Finding the strain along [100] under uniaxial stress that gives Pt4Si3Ge (Pm) the wanted transverse strain

I want to know at which strain along [100] under uniaxial stress the transverse strain of Pt4Si3Ge (Pm) comes to -0.291 %, within 0.070 %. To find out, I run PBEsol calculations in VASP. For this question, I am limited to -2, -1, +1 and +2 %.

I start with a run at -2 % and obtain 0.687 %. My result is too high at this point. Since a crystal that is stretched in one direction usually shrinks across it, the next setting should be +1 %. It gives -0.336 %.

The result is close enough to the target, so I end the search after two runs. An interpolation between the runs suggests that exactly -0.291 % corresponds to about +0.87 %.